**Finding the biaxial strain in the (0001) plane that gives BN (P6_3/mmc) a target minimum direct gap**

We look for the biaxial strain in the (0001) plane at which BN (P6_3/mmc) has a minimum direct gap of 4.18 eV, within 0.02 eV, and run r2SCAN calculations in Quantum ESPRESSO to find it. The crystal structures come from an earlier relaxation with rev-vdW-DF2. A run is possible at -2.4, -1.2, 0, +1.2 and +2.4 %, and at no setting in between or beyond.

Starting at −1.2 %, the calculation gives 4.29 eV. The result exceeds the target. To learn which way to move, we add a run at 0 % and get 4.19 eV. This value falls within the tolerance of the target, so the search ends here after two runs.